## Selecting a crystal by elastic constant C13 from crystals that contain magnesium

An elastic constant C13 of 107.57 GPa, within 3.00 GPa, is the target for a search among 16 crystals that contain magnesium. The calculations use PET-OMat-S in UPET, one candidate after another.

Earlier calculations give the volume per atom of each candidate:

| candidate | structure | volume per atom (Å³) |
|---|---|---|
| MgBeCd2S4 | P3m1 | 22.4 |
| Mg2Zn2CdS5 | R3m | 22.5 |
| MgNi2O3 | P-3m1 | 9.5 |
| Mg2TeSe | P-6m2 | 23.9 |
| Mg3Sb2 | P-3m1 | 26.5 |
| Mg2GeSnO6 | R3 | 10.7 |
| Mg4SnSe3S2 | R-3m | 21.1 |
| Mg4P2Se | P4/mmm | 21.8 |
| Mg2Zn2SeS3 | P3m1 | 22.5 |
| MgZn2Ni | P4/mmm | 14.6 |
| Mg3Zn5SeS7 | P3m1 | 21.7 |
| LiMgCo12P8 | P-6m2 | 11.3 |
| Mg4CdO5 | I-4m2 | 13.1 |
| Mg2WGeO6 | R3 | 11.6 |
| LaMg2Pd9 | R-3m | 18.0 |
| MgGa2Se4 | I-42m | 26.1 |

For crystals that contain magnesium, earlier results link a larger volume per atom to a lower elastic constant C13 in most cases. The choice of the next candidate follows this trend.

First comes Mg3Zn5SeS7. Its elastic constant C13 is 36.92 GPa. The value is too low. With a smaller volume per atom of 9.5 Å³, MgNi2O3 is next and gives 106.19 GPa. The result lies within the tolerance, so this crystal is the one sought. The search took two runs.